The aim here is a lattice parameter c of 6.17 Å for CaLi2SiO4 (I-42m), to within 0.02 Å, by adjusting the pressure. Each trial is a calculation with rigid-ion Morse in LAMMPS 22 Jul 2025. Only the following settings can be computed: 0, 2.5, 5, 7.5 and 10 GPa.

The search opens at 0 GPa, with a result of 6.46 Å. With the current result too high, physics offers a clear hint: pressure usually shortens the lattice parameters. Following that hint, the search moves to 2.5 GPa, which gives 6.34 Å. If the result changed in a straight line, the target would lie at about 6.0 GPa. The run at 5 GPa, the nearest available setting, gives 6.25 Å. The last two points, joined by a straight line, suggest about 7.2 GPa. So the next run is at 7.5 GPa, the nearest setting, with a result of 6.18 Å. That result lies within the tolerance, and the search ends here, after four runs.